Worked exercise: from a list of 13 crystals of space group C222, identify one with a formation energy of -0.5755 eV/atom, give or take 0.1000 eV/atom. The calculations use LDA in GPAW 26.7.0 and are done one by one. We begin with the mean nearest-neighbour distance of each candidate, known from previous calculations and set out below.

| candidate | mean nearest-neighbour distance (Å) |
|---|---|
| Zn5CdTe6 | 2.64 |
| Ta4Al11Ni | 2.62 |
| AlGa5Sb4As2 | 2.54 |
| W2MoSi6 | 2.54 |
| Sr3LaSi8 | 2.57 |
| HfTi3Si8 | 2.52 |
| Al3Ga3Sb4As2 | 2.54 |
| Ti2GeO6 | 1.76 |
| HfSi2O6 | 1.65 |
| TiSi2O6 | 1.64 |
| Ta4Al11Pt | 2.66 |
| Si2CO6 | 1.47 |
| Zr3HfO8 | 2.04 |

Previous results for crystals of space group C222 suggest that a larger mean nearest-neighbour distance generally accompanies a higher formation energy. The choice of candidate is guided by this.

For the first candidate, Ta4Al11Pt, we obtain a formation energy of -0.3715 eV/atom.

To bring the value down, we move to Ta4Al11Ni, whose mean nearest-neighbour distance of 2.62 Å is smaller. Its result is -0.3051 eV/atom.

Against expectation, Ta4Al11Ni moves us away from the target, so the mean nearest-neighbour distance alone cannot guide the choice. We go on. To bring the value down, we move to W2MoSi6, whose mean nearest-neighbour distance of 2.54 Å is smaller. Its result is -0.4269 eV/atom.

A linear estimate from the last two results points to a mean nearest-neighbour distance of roughly 2.44 Å. Among those not yet tried, HfTi3Si8 lies nearest with 2.52 Å, and we obtain -0.6314 eV/atom.

That matches the target of -0.5755 eV/atom, so this crystal is the one sought.